InGaZnO4 (R3m): setting the volume per atom by varying the pressure

For InGaZnO4 (R3m), the pressure is sought at which the volume per atom comes to 11.09 Å³ (within 0.03 Å³). Calculations with LDA in VASP were used for this. Apart from 0, 2.5, 5 and 10 GPa, no settings are accessible to the runs.

Starting at 0 GPa, the result is 11.37 Å³.

The value so far is too high. Since pressure lowers the volume per atom, the next run uses 5 GPa, which gives 11.09 Å³. The target of 11.09 Å³ is thus met within tolerance, and the search stops here.